**Adjusting pressure to reach a target volume per atom in CuScO2 (R-3m)**

The task is to find the pressure that brings the volume per atom of CuScO2 (R-3m) to 12.1 Å³ within 0.1 Å³. To this end, calculations were performed with rigid-ion Morse in LAMMPS. It should be noted that results can be obtained only at 0, 2.5, 5 and 7.5 GPa.

The initial run was made at 0 GPa and produced 12.7 Å³.

The value obtained so far is too high. Since pressure lowers the volume per atom, the next run was made at 2.5 GPa, which gives 12.5 Å³.

On a straight-line estimate through the last two results, the target lies at about 7.5 GPa. The next run was therefore made at 7.5 GPa, the nearest possible setting, and gave 12.1 Å³.

The tolerance is met, and the search is accordingly closed.